At what share of Si replaced by Ge does ZrTi2NbSi4 (Pm) reach a lattice parameter b of 3.683 Å, to within 0.001 Å? Calculations with PBEsol in Quantum ESPRESSO 7.5 answer this. We can run calculations at 0, 6.25, 12.5 and 25 % and at no other settings.

The search begins with a run at 0 %, giving 3.673 Å. The first run used the setting at one end of the range, and its value came out too low. That leaves only the settings on one side, so 6.25 % is tried next. It gives 3.676 Å. From a straight line through the last two runs, the target should lie near 20.8 %. A run at 25 %, the nearest setting on offer, gives 3.689 Å. A straight line through the last two runs reaches the target at about 16.3 %. The nearest available setting is 12.5 %, which gives 3.683 Å. The result lies within the tolerance, which ends the search after four runs.

The table below lists every run described above, in the order they were carried out.

```
share replaced (%)  b (Å)
0                   3.673
6.25                3.676
25                  3.689
12.5                3.683
```